Picking a crystal from crystals that contain nickel by its mean nearest-neighbour distance

Among 12 crystals that contain nickel, I wanted one with a mean nearest-neighbour distance of 2.3959 Å, to within 0.0100 Å. The mean nearest-neighbour distance was calculated with LDA in Quantum ESPRESSO 7.5 for one candidate at a time. I had the mean atomic mass for every candidate beforehand. Here it is:

```json
[
  {"candidate": "MnNi", "structure": "R-3m", "mean atomic mass (u)": 57},
  {"candidate": "NiGe", "structure": "CsCl type", "mean atomic mass (u)": 66},
  {"candidate": "YAl4Ni3", "structure": "Im-3m", "mean atomic mass (u)": 47},
  {"candidate": "CoNiSi4", "structure": "C2/m", "mean atomic mass (u)": 38},
  {"candidate": "CdNiO2", "structure": "P3m1", "mean atomic mass (u)": 51},
  {"candidate": "FeNi4", "structure": "Immm", "mean atomic mass (u)": 58},
  {"candidate": "HfTiNi2Sn2", "structure": "P-4m2", "mean atomic mass (u)": 97},
  {"candidate": "HfGaNi2", "structure": "Heusler", "mean atomic mass (u)": 91},
  {"candidate": "Co2Ni2Cu", "structure": "R3m", "mean atomic mass (u)": 60},
  {"candidate": "CoNi3Si8", "structure": "Pmmm", "mean atomic mass (u)": 38},
  {"candidate": "VCrNi8", "structure": "P4/m", "mean atomic mass (u)": 57},
  {"candidate": "NiCu2Sn", "structure": "Heusler", "mean atomic mass (u)": 76}
]
```

Earlier results for crystals that contain nickel show that those with a higher mean atomic mass mostly have a larger mean nearest-neighbour distance. I used this to guide the choice.

I began with Co2Ni2Cu and got 2.4117 Å.

Too high. I moved to FeNi4, whose mean atomic mass is lower at 58 u, and got 2.4234 Å.

FeNi4 broke the rule of thumb, moving away from the target, so mean atomic mass is only a rough guide. The search continued. To bring the value down I chose MnNi, with a lower mean atomic mass (57 u). It gives 2.3986 Å.

This crystal is the match, and the search is finished after three runs.